**Finding the thickness of a film with (100) faces at which Na2BiSbO4 (C2) reaches a target electron affinity**

The goal is an electron affinity of 3.273 eV for Na2BiSbO4 (C2), within 0.040 eV, by adjusting the thickness of a film with (100) faces. The runs below were done with PBE+D3 in CP2K 2026.2. Before these calculations, the structures had been relaxed with a different method, PBE. Runs can be set up at 5.9, 8.8, 11.8 and 14.7 Å, but not at any setting other than these.

The first run, at 11.8 Å, gives 3.878 eV.

The value is above the target. With only one point the direction is unknown, so I tried 5.9 Å next, which gives 3.250 eV.

That is within tolerance of the target, so the search stops here.